# Finding the biaxial strain in the (001) plane that gives Fe (bcc) a chosen volume per atom

Here the task is to find the biaxial strain in the (001) plane that brings the volume per atom of Fe (bcc) to 11.959 Å³, with a tolerance of 0.020 Å³. The runs are done with EAM in LAMMPS. My calculations are limited to the following settings: -3, -1.5, 0, +1.5 and +3 %.

At 0 % I obtain 11.777 Å³. The current result is too low. I use the fact that stretching a crystal usually gives it more volume, so +1.5 % is the natural next step. It gives 11.912 Å³. The last step went the right way but not far enough, so I go on to +3 %. This gives 12.031 Å³. The target 11.959 Å³ lies between the results for +1.5 % and +3 %, which are neighbouring settings, but neither is close enough. The nearer of the two is +1.5 %, with 11.912 Å³. A straight line between them would reach the target at about +2.1 %.